Using PBEsol in VASP, the biaxial strain in the (001) plane is varied until the volume per atom of LuNi2B2C (I4/mmm) lies within 0.02 Å³ of 10.42 Å³. Only the settings -1.5, 0, +1.5 and +3 % were available for the runs.

With the setting at 0 %, the first result is 10.27 Å³. It is known that stretching a crystal usually gives it more volume. With the current value too low, this points to +1.5 %, and the result there is 10.43 Å³. Here the target of 10.42 Å³ is met within the tolerance, after two runs in total.